Which of 9 crystals of space group P2_1 has a minimum direct gap of 8.04 eV, within 0.09 eV? The minimum direct gap is calculated with PBE0@PBE in GPAW 26.7.0, one candidate at a time. All structures had been relaxed with PBE first. The mean atomic mass, already known, is listed for each candidate:

```
candidate  mean atomic mass (u)
SiGeO4                    27.45
SiO2                      20.03
LuNbO4                    55.31
ZrHfO4                    55.62
SiGeN2O                   28.95
AlPO4                     20.33
SnSiO4                    35.13
YNbO4                     40.97
SiCO4                     17.35
```

Earlier results for crystals of space group P2_1 show that those with a higher mean atomic mass mostly have a smaller minimum direct gap. This guides the choice. First: SiCO4, giving 9.23 eV. Too high. Next is SiGeN2O, whose mean atomic mass is higher (28.95 u). Result: 5.91 eV. A linear estimate places the target near a mean atomic mass of 21.51 u. Of the remaining candidates, AlPO4 (20.33 u) is closest and yields 8.07 eV. This crystal is therefore the answer, found after three runs.